Question: at which biaxial strain in the (001) plane does the minimum direct gap of Sn5PbO6 (P4mm) reach 1.586 eV, within 0.007 eV? Answered by calculations with rev-vdW-DF2 in VASP. Runs can be set up at -1.5, 0, +1.5 and +3 %. Intermediate settings are not possible.

Initial setting +1.5 %. Result: 1.478 eV. Result too low, direction unknown from one point. Run at +3 % gives 1.455 eV. Wrong direction. Run at 0 %, on the other side, gives 1.520 eV. Same direction, further: run at -1.5 %, giving 1.586 eV. The target was 1.586 eV, and this result is within tolerance. Done.